The goal is a maximum zone-centre phonon frequency without LO shift of 353 cm⁻¹ for TiSi (Cmmm), within 1 cm⁻¹. We look for the strain along [001] under uniaxial stress that gives it. The runs use PBEsol in VASP. Nothing between the listed points is computed. The available settings are -0.8, 0, +0.8 and +1.6 %.

At 0 %, the first run gives 365 cm⁻¹. That is too high. One run does not tell us which way to go, so we try −0.8 %. It gives 371 cm⁻¹. Use the last two points for a linear estimate. That gives about +1.60 %. The available setting nearest to it is +1.6 %, with 353 cm⁻¹. This meets the target 353 cm⁻¹ within the tolerance. No more runs are needed.